# Crystals of four elements with a specified formation energy

Target: formation energy = −1.1010 eV/atom ± 0.1000 eV/atom. Candidates: 11 crystals of four elements. Method: PBEsol in the unnamed code, one candidate per run.

The volume per atom of each candidate is known from earlier calculations and is listed below.

```
candidate,structure,volume per atom (Å³)
Al2Ga4P3N3,C222,15.029
Zr2HfAlN,Cmcm,16.861
In2GeTe2S2,I-4m2,25.888
YScGa2O6,R3,11.198
ZrHf2SnO8,Pmm2,11.151
ZrHfMo4N6,P312,10.409
GaNiPdAs,Pmn2_1,14.616
HfNbMoC,P-6m2,15.161
VMoSiC,P3m1,11.677
Zn2CdTe2O,Cm,22.776
Ni4Ir4Si5Ge3,Pm,13.550
```

Among crystals of four elements, a larger volume per atom has in earlier results mostly gone with a higher formation energy. The choice of candidates follows this rule.

ZrHf2SnO8 is calculated first. Its formation energy is −3.0307 eV/atom.

Since the value lies below the target, Zn2CdTe2O is chosen for its larger volume per atom of 22.776 Å³. It yields −0.5500 eV/atom.

Too high. Next: Zr2HfAlN, with a smaller volume per atom (16.861 Å³). Result: −1.0542 eV/atom.

The tolerance is met, and this crystal is the one looked for. The search took three runs.